**Finding the strain along [100] under uniaxial stress that gives TiTa (Cmmm) a chosen transverse strain**

The aim is to find the strain along [100] under uniaxial stress at which TiTa (Cmmm) has a transverse strain of -0.77 %, within 0.10 %. Each run is a PBE calculation in VASP. The search is limited to the settings -2.4, -1.2, +1.2 and +2.4 %, since runs are possible there and nowhere else.

A first run at +1.2 % gives -0.50 %.

The current result is too high, and a crystal that is stretched in one direction usually shrinks across it. The search therefore continues with +2.4 %, which gives -1.00 %.

Both +1.2 % and +2.4 % fall outside the tolerance, although the target of -0.77 % lies between their results. They are neighbours, so no setting remains between them. The nearest result is that of +2.4 %, -1.00 %. A straight line through the two results meets the target near +1.8 %.